Biaxial strain in the (001) plane as a control parameter for the volume per atom of Si11Ge (P-4m2)

Calculations with LDA in CP2K are used to locate the biaxial strain in the (001) plane at which Si11Ge (P-4m2) has a volume per atom of 20.59 Å³, within 0.04 Å³. Calculations are available only at 0, +1.2, +2.4 and +3.6 %.

The initial run is made at 0 % and gives 19.73 Å³.
So far the value is too low. It is known that stretching a crystal usually gives it more volume. The next run accordingly used +1.2 % and obtained 20.02 Å³.
A straight line through the previous two results crosses the target at about +3.6 %. Taking the nearest available setting, +3.6 %, yields 20.56 Å³.
This meets the target 20.59 Å³ within the tolerance, and no further run is needed.